### Search for a target density among crystals of space group P4/mmm

Question: which of the 13 crystals of space group P4/mmm has a density of 5.67 g/cm³, within 0.20 g/cm³? I calculate the density with SevenNet-l3i5 in SevenNet, one candidate at a time.

For all candidates the mean atomic mass is known beforehand, as listed here:

```
candidate	mean atomic mass (u)
NbSnPb2O6	72.20
Ga2FeCo	63.56
V2MnCo	53.94
TiTaN2	64.21
Ni9PdPt2	85.40
NiAuSn4	121.75
Ba3HfPb2O9	76.59
Sr2NbFeO6	42.00
CaHfSO2	56.53
Zr3HfO8	48.35
Ti2MnCo	52.40
KLaNb2O6	45.98
NbRu	96.99
```

Earlier results for crystals of space group P4/mmm show that those with a higher mean atomic mass mostly have a higher density. I use this to choose the next candidate. I start with Zr3HfO8: 7.13 g/cm³. The result is too high. Next is Sr2NbFeO6, with a mean atomic mass of 42.00 u, which is lower. It gives 5.29 g/cm³. Drawing a straight line through the last two points, I expect the target near a mean atomic mass of 43.31 u. I take KLaNb2O6 (45.98 u) and get 5.60 g/cm³. It matches 5.67 g/cm³ within the tolerance, so this is the crystal I wanted.